Screening crystals of four elements for a target effective electron mass

This search goes through 12 crystals of four elements, one at a time, until one shows an effective electron mass of 0.69 mₑ within 0.01 mₑ. Method: PBEsol+D3(BJ) in SIESTA 5.4.2. Before these runs, all structures were relaxed using PBE+D3(BJ). The candidates, with band gap as known from earlier calculations:

| candidate | band gap (eV) |
|---|---|
| GaInSeS (Cm) | 0.681 |
| BiSbTeSe2 (R3m) | 0.346 |
| Ga4Te2SeS (P3m1) | 0.432 |
| BiSbTeSe2 (P2/m) | 0.315 |
| Al4Te2SeS (P3m1) | 0.791 |
| Sb4Se3SI4 (Pm) | 1.225 |
| In8Te2Se3S3 (Pm) | 0.411 |
| As4Se3SI4 (Pm) | 0.921 |
| Bi4Se3SI4 (Pm) | 1.388 |
| Ga3In3Se4S2 (Cm) | 0.512 |
| LuTlAsCl (R3m) | 1.698 |
| Ga3InTeSe3 (P3m1) | 0.326 |

Guide for the choice: in earlier results for crystals of four elements, band gap and effective electron mass mostly rise together, a larger band gap with a larger effective electron mass. Starting with Ga3InTeSe3: 0.07 mₑ. Since the value is too low, LuTlAsCl is tried next for its larger band gap of 1.698 eV. It gives 0.69 mₑ. This is the crystal sought, and the search ends.